At what share of Ti replaced by Hf does ZrTi3N4 (C2/m) have a volume per atom of 11.424 Å³, within 0.070 Å³? This is determined by calculation, using PBEsol in VASP 6.6.1. Only the settings 0, 33.3, 66.7 and 100 % are available for calculation.

A first calculation at 66.7 % yields 11.002 Å³. This is too low, and a single run does not show which way to go, so a second run was made at 100 %. It gives 11.443 Å³. That lies within tolerance, and no further runs are needed.